This search finds the share of Zn replaced by Hg for which the lattice parameter a of ZnTe (zinc blende) equals 6.0552 Å within 0.0200 Å. Calculations: PBEsol, the unnamed code. We can only run the calculations at 0, 25, 50, 75 and 100 %.

Starting at 75 % yields 6.3978 Å. Above target. With only one run the direction is unclear, so we test 50 %, which gives 6.2843 Å. The change was in the right direction but too small. A run further on, at 0 %, gives 6.0659 Å. This lies within the tolerance of the target. The search took three runs.

The table below lists all runs in the order they were made.

| share replaced (%) | a (Å) |
|---|---|
| 75 | 6.3978 |
| 50 | 6.2843 |
| 0 | 6.0659 |